Runs with PBEsol in the unnamed code determine at which share of Zr replaced by Ti the mean nearest-neighbour distance of Zr3HfO8 (Amm2) equals 2.07 Å, within 0.01 Å. The search is limited to the settings 0, 33.3, 66.7 and 100 %.

The first run, at 100 %, gives 1.88 Å. The first run uses a setting at the end of the available range and gives a value that is too low. Only settings on one side remain, so the next run uses 33.3 %, which gives 2.00 Å. The last step moved in the right direction but not far enough, so the next run goes further, to 0 %. It gives 2.07 Å. That is within the tolerance, which ends the search after three runs.

The following table collects every run from this report in the order of execution.

| share replaced (%) | mean nearest-neighbour distance (Å) |
|---|---|
| 100 | 1.88 |
| 33.3 | 2.00 |
| 0 | 2.07 |